This section concerns the biaxial strain in the (001) plane needed for the volume per atom of MgHgS2 (P-4m2) to reach 24.40 Å³, within a tolerance of 0.02 Å³. I ran r2SCAN calculations in VASP 6.6.1 at successive settings. Calculations can be carried out only at the following settings: -2, -1, 0, +1 and +2 %.

The first run, at -2 %, gave 23.99 Å³. It is known that stretching a crystal usually gives it more volume. As my value so far was too low, I moved to -1 %, where the calculation gave 24.13 Å³. A straight line through the last two runs reaches the target at about +0.9 %. The nearest available setting is +1 %, which gave 24.35 Å³. I continued in the same direction to +2 %, as the last step had not gone far enough. This yielded 24.43 Å³. Neither +1 % nor +2 % brought the result within the tolerance, although these adjacent settings bracket the target of 24.40 Å³. The best of the two is +2 %, at 24.43 Å³. By linear interpolation, the target would be met at approximately +1.6 %.